## Search among crystals that contain tungsten for a target elastic constant C12

Among 10 crystals that contain tungsten, an elastic constant C12 of 25.33 GPa, within 0.80 GPa, is sought. Each candidate is calculated in turn with rev-vdW-DF2 in VASP. The formation energy of each candidate, known from earlier calculations, is listed below.

| candidate | structure | formation energy (eV/atom) |
|---|---|---|
| WMoO4 | P-6m2 | -2.0744 |
| TaWTe4 | P-6m2 | -0.1629 |
| W3MoTe3Se5 | P3m1 | -0.3784 |
| WMoSe4 | P-6m2 | -0.6168 |
| WMoSe2S2 | P3m1 | -0.7978 |
| WSe2 | R3m | -0.5491 |
| WTeS | P6_3mc | -0.4503 |
| WTe2 | P6_3/mmc | -0.0523 |
| NbWSe2S2 | P3m1 | -0.8848 |
| WMo3Te6Se2 | P-6m2 | -0.2921 |

Among crystals that contain tungsten, those with a higher formation energy have mostly had a lower elastic constant C12 in earlier results, and the search uses this. The first candidate is NbWSe2S2, with an elastic constant C12 of 50.80 GPa. Too high. Next is a crystal with a higher formation energy: WSe2, at -0.5491 eV/atom. It gives 38.86 GPa. Drawing a straight line through the two most recent results points to a formation energy of roughly -0.1687 eV/atom. Among the candidates left, TaWTe4 lies closest, at -0.1629 eV/atom, and its calculation returned 33.23 GPa. The value lies above the target, so WTe2 is chosen for its higher formation energy, -0.0523 eV/atom. It yields 25.87 GPa. This is within the tolerance, and the search stops at this crystal after four runs.